### Determination of the pressure required for a given lattice parameter c of PtIrRuMo3 (Amm2)

This section determines, by calculation with PBEsol in VASP 6.6.1, the pressure that gives PtIrRuMo3 (Amm2) a lattice parameter c of 14.126 Å to within 0.010 Å. At settings other than 0, 4, 8, 12 and 16 GPa, no runs could be done.

The calculation at 0 GPa serves as a starting point and gives 14.360 Å.

It is known that pressure usually shortens the lattice parameters. With the current value too high, the search therefore moves to 4 GPa, where the result is 14.296 Å.

By a linear estimate based on the last two runs, the target lies at about 14.6 GPa. The next run is therefore at 16 GPa, with the result 14.127 Å.

The result therefore agrees with the target of 14.126 Å within the tolerance, and no further run is needed.

Each of the runs discussed above appears in the table below, in order of execution.

| pressure (GPa) | c (Å) |
|---|---|
| 0 | 14.360 |
| 4 | 14.296 |
| 16 | 14.127 |